This section determines the biaxial strain in the (001) plane that gives SiGe5N8 (Pm) a volume per atom of 12.01 Å³, within 0.05 Å³, from PET-OMat-S calculations in UPET 0.3.1. The available settings are limited to -3, -1.5, 0, +1.5 and +3 %.

The first run, at 0 %, gives 12.34 Å³.

So far the result is too high. From physics, stretching a crystal usually gives it more volume. This points to −1.5 %, and the run gives 12.10 Å³.

The value moves toward the target but does not reach it. We go further, to −3 %, and obtain 11.86 Å³.

Between −3 % and −1.5 %, two adjacent settings, the result passes the target of 12.01 Å³, but neither run lands within the tolerance. We report −1.5 % as the closest, with 12.10 Å³. Linear interpolation places the target at about −2.1 %.